Which of 14 crystals of space group Cm has a band gap of 1.37 eV, within 0.10 eV? We calculate the band gap one candidate at a time with HSE06@PBE in GPAW 26.7.0. A relaxation with PBE provides the crystal structures used here. For each candidate, the mean atomic mass is already known:

\begin{tabular}{lr}
\hline
candidate & mean atomic mass (u) \\
\hline
ZnCd3Te4 & 114.1 \\
Zn2Al3GaO8 & 29.2 \\
Al4B3P7 & 25.5 \\
Zn4TeSeS2 & 66.5 \\
Al2Ga3As4P & 59.4 \\
YGa2InN4 & 49.9 \\
Pb6TeSe3S2 & 139.3 \\
Ge6SnTe6Se & 99.9 \\
HfNb2GeO8 & 47.1 \\
MgZn4O5 & 36.6 \\
Al2InBN4 & 29.5 \\
Al5InSb6 & 81.7 \\
AlInB4N6 & 22.4 \\
Ga3InN4 & 47.5 \\
\hline
\end{tabular}

Earlier results for crystals of space group Cm show that those with a higher mean atomic mass mostly have a smaller band gap. We use this to guide the choice.

First we compute Al4B3P7 and find a band gap of 1.57 eV.

That is too high, so we take a crystal with a higher mean atomic mass: Al2InBN4, with 29.5 u. It gives 2.85 eV.

This result for Al2InBN4 departs from the target despite its mean atomic mass, so the rule of thumb has limits. The search goes on. We need a higher mean atomic mass and take Al5InSb6, with 81.7 u. It returns 1.30 eV.

With this the target 1.37 eV is reached, and this crystal is our answer. The search uses three runs.